This part of the data set looks for a crystal among 11 crystals of two elements whose shear modulus is 12.1 GPa, to within 1.0 GPa. Candidates are calculated one after the other with CHGNet 0.3.0 in the chgnet package. The following table lists the candidates together with their volume per atom, which earlier calculations had already provided.

```
candidate           volume per atom (Å³)
AlAs (wurtzite)                   23.553
SiO2 (P3_121)                     13.822
PbTe (rock salt)                  35.523
FeNi (P4/mmm)                     11.190
HgO (rock salt)                   15.071
Pt3Pb (Cu3Au type)                17.646
InP (zinc blende)                 26.431
YZn (CsCl type)                   23.085
OsSi (P2_13)                      13.520
LuZn (CsCl type)                  21.472
Ge7Sn (P-43m)                     25.361
```

In earlier results for crystals of two elements, a lower shear modulus mostly appears together with a larger volume per atom, and the search used this relation to decide which candidates to calculate. The search starts with Ge7Sn, whose shear modulus comes out at 4.0 GPa. Since the value lies below the target, the search moves to a smaller volume per atom and takes LuZn (21.472 Å³), which yields 12.7 GPa. This crystal is therefore the one the search was looking for, found after two runs.